For FePt (R-3m), I searched for the biaxial strain in the (0001) plane that gives a maximum atomic spin moment of 2.99 μB within 0.01 μB, using r2SCAN in the unnamed plane-wave code. The input structures are PBEsol-relaxed. Only -3, -2, -1 and 0 % can be run, and nothing in between.

I began at −3 % and got 2.91 μB. Result of the first run is too low, and it was taken at the outermost setting. The search therefore continues on the only side left, with −2 %, giving 2.95 μB.

From a linear estimate the target lies at about −1.0 %, so next is −1 %, the closest available. It gives 2.99 μB. The target was 2.99 μB, and this result is within the tolerance, which ends the search.